Search over biaxial strain in the (001) plane for a target c-axis Drude plasma energy in Al2Cu (I4/mcm)

At which biaxial strain in the (001) plane does the c-axis Drude plasma energy of Al2Cu (I4/mcm) come to 8.946 eV, within 0.010 eV? The question was answered with r2SCAN calculations carried out in the unnamed plane-wave code. Runs are available at 0, +0.8, +1.6 and +2.4 % and at no other settings, which means the setting in question can only be one of these.

At +2.4 %, the first value obtained is 8.844 eV. With the first run placed at an extreme setting and its result too low, the remaining choices all lay on one side of it. The search therefore continued with +1.6 %, and the result there was 8.916 eV. Continuing in the same direction, the next run at 0 % gives 9.074 eV. Since the results at 0 % and +1.6 % bracket the target, +0.8 %, which lies between them, is tried next. It gives 8.971 eV. Although 8.946 eV falls between the results of the adjacent settings +0.8 % and +1.6 %, neither lies within the tolerance, so the search ends without a match. The best available setting is +0.8 %, giving 8.971 eV, and interpolating linearly between the two results gives about +1.16 %.